**Search over share of S replaced by Se for a given lattice parameter a of BaS (rock salt)**

For BaS (rock salt), the lattice parameter a depends on the share of S replaced by Se. Runs with PET-OMat-S in UPET 0.3.1 find the share of S replaced by Se that gives 6.54 Å, within 0.01 Å. Runs are possible only at 0, 25, 50, 75 and 100 %.

At 100 %, the first run gives 6.69 Å. The first run used a setting at one end of the range. Its value was too high. Only settings on one side remain. The next run uses 75 %. It gives 6.63 Å. Right direction, too short a step. Next run further on, at 50 %: 6.58 Å. The last two runs define a straight line. It meets the target near 30 %. The closest setting is 25 %, which gives 6.52 Å. The search ends without a match. The target 6.54 Å lies between the results for 25 % and 50 %. These are neighbouring settings. Both results miss the tolerance. Setting 25 % comes closest, at 6.52 Å. Linear interpolation gives about 33 %.